### Tuning the minimum direct gap of BaTiO3 (P4mm) by biaxial strain in the (100) plane

The biaxial strain in the (100) plane that brings the minimum direct gap of BaTiO3 (P4mm) to 2.209 eV ± 0.007 eV is sought, using PBEsol in VASP 6.6.1. The answer must come from runs at 0, +0.8, +1.6 and +2.4 %, since these are the only settings that can be computed.

The search begins at 0 %, with a result of 2.196 eV. The opening run at the end of the available range fell short of the target. With one side excluded, +0.8 % is tried next. It gives 2.230 eV. Look at 0 % and +0.8 %. No other setting lies between them. The target of 2.209 eV falls between their results. But both results miss the tolerance. So the search ends with 0 % as the closest, at 2.196 eV. Drawing a straight line between the two results gives about +0.31 %.